# The surface energy of films that contain zinc and a search for a chosen value

I tried to identify which of 17 films that contain zinc has a surface energy matching 0.595 J/m² within 0.040 J/m². For this I ran r2SCAN calculations in the unnamed code, one candidate at a time.

The following table shows the mean nearest-neighbour distance of the candidates, as known from earlier calculations.

```
candidate          crystal structure    film  mean nearest-neighbour distance (Å)
ZnCdSe2(11-20)                  P3m1  12.4 Å                                 2.48
MgZn3O4(11-20)                   R3m   8.1 Å                                 1.91
Zn2CdTe3(100)                  I-4m2   6.6 Å                                 2.65
MgZnSe2(11-20)                   R3m  16.6 Å                                 2.46
ZnSe(11-20)                 wurtzite   8.1 Å                                 2.39
ZnAl4As4Se(11-20)                R3m   6.0 Å                                 2.41
ZnCd2Se2S(100)                 I-4m2   6.3 Å                                 2.47
Mg2ZnSi3N6(010)                   Cm  13.8 Å                                 1.76
ZrZnN2(11-20)                   P3m1   6.5 Å                                 1.94
Mg2Zn2SeS3(11-20)               P3m1   5.9 Å                                 2.33
ZnCdO2(110)                   P4/mmm   9.0 Å                                 2.16
ZnO(110)                    P4_2/mnm  17.6 Å                                 1.92
ZnSnAsP(010)                      Cc  12.2 Å                                 2.42
Mg2Zn2HgSe5(100)               I-4m2   8.3 Å                                 2.47
Mg2Zn4Te3S3(010)                  Cm   6.2 Å                                 2.37
ZnHgSe2(100)                  Pna2_1  14.3 Å                                 2.47
ZnSb(001)                       Pbca   8.1 Å                                 2.60
```

Earlier results for films that contain zinc show that those with a larger mean nearest-neighbour distance mostly have a lower surface energy. I used this to guide my choice. I started with MgZn3O4(11-20), which gave 1.242 J/m². To bring the result down, I went to Mg2Zn2SeS3(11-20), which has a larger mean nearest-neighbour distance (2.33 Å). Its result was 0.573 J/m². I took this crystal as the answer, having made two runs.